### Finding a target net spin moment per atom among films that contain iron

Goal: pick, from 14 films that contain iron, a crystal with a net spin moment per atom of 2.240 μB within 0.080 μB. The net spin moment per atom comes from PBEsol runs in VASP 6.6.1, one candidate at a time.

We already know the density of states near the Fermi level of each candidate from earlier calculations, listed here.

<table>
<tr><th>candidate</th><th>crystal structure</th><th>film</th><th>DOS within 0.2 eV of the Fermi level (states/eV per atom)</th></tr>
<tr><td>Fe3Co(010)</td><td>Immm</td><td>4.0 Å</td><td>1.05</td></tr>
<tr><td>FeCo2Ni(100)</td><td>I-4m2</td><td>7.0 Å</td><td>1.12</td></tr>
<tr><td>Fe4Ni(100)</td><td>–</td><td>12 Å, Fe at the surface</td><td>1.13</td></tr>
<tr><td>Mn2FeNi(110)</td><td>P4/mmm</td><td>4.0 Å</td><td>0.86</td></tr>
<tr><td>Fe3Ge(0001)</td><td>P6_3/mmc</td><td>8.3 Å</td><td>0.80</td></tr>
<tr><td>Fe4B3(001)</td><td>C2/c</td><td>3.7 Å</td><td>0.84</td></tr>
<tr><td>Nb2CrFe(110)</td><td>P4/mmm</td><td>6.5 Å</td><td>0.97</td></tr>
<tr><td>MnFeNi(100)</td><td>I4mm</td><td>3.6 Å</td><td>1.28</td></tr>
<tr><td>Fe3CoNiPd(010)</td><td>Amm2</td><td>7.3 Å</td><td>1.04</td></tr>
<tr><td>AlFe(110)</td><td>–</td><td>8 Å, Al at the surface</td><td>0.98</td></tr>
<tr><td>Fe2B(100)</td><td>I4/mcm</td><td>5.0 Å</td><td>0.98</td></tr>
<tr><td>FeNi2(110)</td><td>I4/mmm</td><td>8.7 Å</td><td>0.98</td></tr>
<tr><td>FeMo2(11-20)</td><td>CdI2 type</td><td>8.7 Å</td><td>0.93</td></tr>
<tr><td>LiFeAs(100)</td><td>P4/nmm</td><td>7.5 Å</td><td>0.63</td></tr>
</table>

For films that contain iron, earlier results link a higher density of states near the Fermi level to a larger net spin moment per atom in most cases, and the search follows this trend.

The first calculation, for Fe3Ge(0001), returns a net spin moment per atom of 1.601 μB. To raise the value, we pick a crystal with a higher density of states near the Fermi level, FeMo2(11-20) at 0.93 states/eV per atom. It gives 0.798 μB. FeMo2(11-20) breaks the rule of thumb and moves the value away from the target. Other factors besides density of states near the Fermi level clearly matter, so the search proceeds. To raise the value, we pick a crystal with a higher density of states near the Fermi level, MnFeNi(100) at 1.28 states/eV per atom. It gives 2.172 μB. That value meets the target, which identifies this crystal and ends the search.